Finding the pressure that gives MoS2 (P6_3/mmc) a chosen lattice parameter c

At which pressure does the lattice parameter c of MoS2 (P6_3/mmc) reach 11.526 Å, within 0.020 Å? Calculations with SevenNet-0+D3(BJ) in SevenNet 0.13.0 answer this. The choice is limited to 0, 1.5, 3 and 4.5 GPa, since runs are possible only there.

The first result, at 0 GPa, is 11.836 Å. 3 GPa comes next and gives 11.593 Å. It was chosen because the value so far is too high and pressure usually shortens the lattice parameters. Through the last two results, a straight line meets the target at about 3.8 GPa, so the next run is at 4.5 GPa. It gives 11.519 Å. This meets the target of 11.526 Å within the tolerance after three runs.